# A search among crystals of space group P4mm for a chosen maximum zone-centre phonon frequency without LO shift

The search covered 11 crystals of space group P4mm, and the aim was a maximum zone-centre phonon frequency without LO shift of 490.5 cm⁻¹, within 10.0 cm⁻¹. The maximum zone-centre phonon frequency without LO shift was obtained for each candidate in turn with rVV10 in the unnamed code. Values of the volume per atom, known for each candidate from earlier work, are given in the table below.

```json
[
  {"candidate": "CuSnO2", "volume per atom (Å³)": 15.88},
  {"candidate": "GeSnS2", "volume per atom (Å³)": 24.60},
  {"candidate": "Ge3Sn5O8", "volume per atom (Å³)": 17.30},
  {"candidate": "PbTiO3", "volume per atom (Å³)": 13.62},
  {"candidate": "CdSn3O4", "volume per atom (Å³)": 18.61},
  {"candidate": "ZnGeO2", "volume per atom (Å³)": 15.18},
  {"candidate": "GeSnPb2F8", "volume per atom (Å³)": 15.76},
  {"candidate": "TiSnPb2O6", "volume per atom (Å³)": 14.48},
  {"candidate": "CdPbO2", "volume per atom (Å³)": 18.55},
  {"candidate": "ZnSn3O4", "volume per atom (Å³)": 18.10},
  {"candidate": "GeSnO2", "volume per atom (Å³)": 16.80}
]
```

Among crystals of space group P4mm, a larger volume per atom had mostly gone with a lower maximum zone-centre phonon frequency without LO shift in earlier results. The choice of candidates followed this trend. Starting with TiSnPb2O6, the calculation gave 787.1 cm⁻¹. The value lay above the target. The next candidate therefore had a larger volume per atom: CdSn3O4, with 18.61 Å³, which gave 497.5 cm⁻¹. This crystal was therefore the one sought, and the search ended after two runs.